To answer at which biaxial strain in the (0001) plane the volume per atom of YOs2 (P6_3/mmc) reaches 16.9 Å³ within 0.1 Å³, runs with PBEsol in GPAW are carried out. Only the settings -4.5, -3, -1.5 and 0 % were available for the runs.

The first run, at 0 %, gives 17.5 Å³. It is known that stretching a crystal usually gives it more volume. With the present value too high, the next run therefore uses -1.5 %, which yields 17.2 Å³. From a straight line through the last two points, about -3.0 % should reach the target. Running at the nearest setting, -3 %, gives 16.9 Å³. This is within the tolerance, so the search ends here.